We used GPAW with PBEsol to work out which biaxial strain in the (001) plane gave LuCu5 (F-43m) a strain normal to the plane of −1.112 %, allowing 0.200 % either way. Only the settings -2, -1, +1 and +2 % are admissible for the calculations.

We opened with a run at −2 %. It returned 2.353 %. Since a crystal that is stretched in a plane usually gets thinner across it, and our value was too high, we went to −1 % next. It came out at 1.201 %. Going by a straight line through the two latest results, the target sat at roughly +1.0 %. The closest setting on offer was +1 %, which came out at −1.203 %. That fell inside the tolerance, and we were done after three runs.